The task is to locate the biaxial strain in the (111) plane at which La3BePS4 (P-43m) reaches a density of 4.219 g/cm³, with a tolerance of 0.008 g/cm³. Calculations were done with PBEsol in VASP. Runs are available only at 0, +1.2, +2.4 and +3.6 %.

First, at +1.2 %: 4.277 g/cm³. The value so far is too high. Since stretching a crystal usually lowers its density, the next run moves to +2.4 %, which gives 4.221 g/cm³. The result meets the target (4.219 g/cm³) within tolerance. Search complete.